**Finding the biaxial strain in the (001) plane at which GaP (zinc blende) reaches a set minimum direct gap**

Goal: the biaxial strain in the (001) plane at which the minimum direct gap of GaP (zinc blende) reaches 1.477 eV, within 0.050 eV. Calculations use PBEsol in VASP. The choice is limited to -1.5, 0, +1.5 and +3 %. Runs at other settings are not possible.

Starting point: 0 %. Result: 1.820 eV. This is too high. One run does not show which way to go, so a second run is made at -1.5 %. It gives 1.898 eV. The last step went the wrong way. The next run is at +1.5 %, on the other side. It gives 1.580 eV. By a straight line through the last two results, the target lies near +2.5 %. +3 % is the closest setting available. It yields 1.348 eV. No setting reaches the target of 1.477 eV. The neighbouring settings +1.5 % and +3 % give results on either side of it. Neither result is within the tolerance. The closer one is +1.5 %, with 1.580 eV. A straight line between the two results reaches the target at about +2.2 %.